At which pressure does the mean nearest-neighbour distance of TaSiSnC (Pmm2) come to 2.090 Å, to within 0.005 Å? This is answered here by PBEsol calculations using SIESTA. No settings other than 0, 5, 10 and 20 GPa are available for runs.

The first run, at 0 GPa, gives 2.139 Å. A value that is too high has been obtained up to this point. Given that pressure usually brings the atoms closer together, the next run is made at 10 GPa. The result is 2.106 Å.

The direction is correct, but a larger step is needed. At 20 GPa, a value of 2.079 Å is found. Between the neighbouring settings 10 GPa and 20 GPa no further setting is available, and the target of 2.090 Å falls between their results. Neither result is within the tolerance. The best approximation is 2.079 Å, obtained at 20 GPa. By interpolation along a straight line, the target would be reached at about 15.9 GPa.